Finding the share of Hf replaced by Zr that gives HfWN2 (P-6) a target volume per atom

The task is to find the share of Hf replaced by Zr at which the volume per atom of HfWN2 (P-6) reaches 11.507 Å³, within 0.010 Å³. Each run is an r2SCAN calculation in VASP 6.6.1. Runs are available only at the following settings: 0, 33.3, 66.7 and 100 %.

A first calculation at 100 % gives 11.765 Å³.

With the first run at an end of the range and its value too high, only one direction is left to explore. The workflow continues with 33.3 %: 11.605 Å³.

The result moved toward the target but fell short, so the next run is at 0 %, further on. It gives 11.507 Å³.

With this result inside the tolerance, the workflow finishes after three runs.